At which strain along [1-100] under uniaxial stress does the volume per atom of MgAl (R-3m) reach 19.28 Å³, within 0.02 Å³? You answer this with PET-OMat-S calculations in UPET 0.3.1. You can run the calculation only at -3, -2, -1 and 0 %.

A first calculation at 0 % gives 19.45 Å³. So far the result is too high. We know that stretching a crystal usually gives it more volume. This tells us which side to search, and the next run uses -2 %, which gives 19.22 Å³. You now know the target lies between -2 % and 0 %. A run at -1 % gives 19.32 Å³. None of the available settings works. The results for -2 % and -1 % enclose the target of 19.28 Å³, and both lie outside the tolerance. Of the two, -1 % comes closest with 19.32 Å³. A linear estimate places the target at about -1.4 %.